**Screening crystals that contain niobium by maximum zone-centre phonon frequency without LO shift**

This search asks which of 11 crystals that contain niobium has a maximum zone-centre phonon frequency without LO shift of 411.58 cm⁻¹, within 10.00 cm⁻¹. We calculate the maximum zone-centre phonon frequency without LO shift with MACE-MPA-0 in MACE, one candidate at a time. Earlier calculations supply these values of the mean nearest-neighbour distance for the candidates:

| candidate | structure | mean nearest-neighbour distance (Å) |
|---|---|---|
| Ti2NbAl3 | P-3m1 | 2.68 |
| SrLi2Nb2S7 | I4/mmm | 2.50 |
| Ti2NbMoN4 | P4/mmm | 2.11 |
| Hf2NbWO8 | Pm | 2.07 |
| Zr5NbN6 | P-3m1 | 2.29 |
| HfNb5CN5 | P3m1 | 2.21 |
| Nb3NiSi4 | Pm | 2.42 |
| Zr3NbO8 | Pmmm | 2.20 |
| NbGaP | P-62m | 2.59 |
| Nb3InN4 | Pm-3m | 2.26 |
| TiNbSi2Ge2 | C2 | 2.62 |

For crystals that contain niobium, earlier results link a larger mean nearest-neighbour distance to a lower maximum zone-centre phonon frequency without LO shift in most cases, and the choice of the next candidate follows this trend.

For Ti2NbAl3, the first candidate, the calculation yields 327.70 cm⁻¹. Too low, so we choose SrLi2Nb2S7, whose mean nearest-neighbour distance is smaller at 2.50 Å. Its result is 411.02 cm⁻¹. With this result inside the tolerance, the search is complete.